The task was to find the number of layers at which the minimum direct gap of CaCdI4 (P2/m) reached 3.051 eV, within 0.006 eV. This was answered with calculations using r2SCAN+rVV10 in the unnamed code. All structures used here had first been relaxed with PBE+D3(BJ). Calculations were possible only at 1, 2, 3 and 4 layers, so the search was restricted to these settings.

A first run was made at 2 layers. It gave 2.973 eV. Because the value was too low and one run could not tell the direction, the next run was placed at 4 layers. It gave 2.939 eV. The last step went the wrong way, so the next run was made on the other side, at 1 layer. It gave 3.050 eV. With this result inside the tolerance, the search was complete after three runs.

The table below lists all runs described above, in the order in which they were made.

| layers | minimum direct gap (eV) |
|---|---|
| 2 | 2.973 |
| 4 | 2.939 |
| 1 | 3.050 |